## Crystals that contain aluminium: screening by formation energy

Which of 14 crystals that contain aluminium has a formation energy of -1.018 eV/atom, within 0.040 eV/atom? To answer this, the formation energy is computed for each candidate in turn, with PBE in Quantum ESPRESSO 7.5.

The mean atomic mass of each candidate is already known and is listed below.

```
candidate    structure  mean atomic mass (u)
Y2AlGaIn2N6         Pm                    49
Al3Ru            P-3m1                    46
Al4B4Sb5As3       P3m1                    62
Al3Ni2           P-3m1                    40
YAl3Ga2N6         Pmm2                    33
MnAl4Ni         I4/mmm                    37
Ti2AlCu           P3m1                    47
Al3SbAsP          P3m1                    51
YAlN2             C2/m                    36
Sc2AlIn2N5        I4mm                    42
GaAl3N4           P3m1                    26
AlCuAg            I4mm                    66
Al3As2P           P3m1                    44
Al5Ga3N8            Cm                    29
```

Among crystals that contain aluminium, earlier calculations indicate that those with a higher mean atomic mass generally also have a higher formation energy, and the selection was made on this basis.

Ti2AlCu is calculated first and gives -0.103 eV/atom.

The value exceeds the target. The next candidate therefore has a lower mean atomic mass: GaAl3N4, at 26 u, which gives -1.148 eV/atom.

The straight line through the two latest results indicates a mean atomic mass of about 29 u. Among those left, Al5Ga3N8, at 29 u, is nearest. It yields -1.034 eV/atom.

As the result lies within the tolerance, the search ended with this crystal.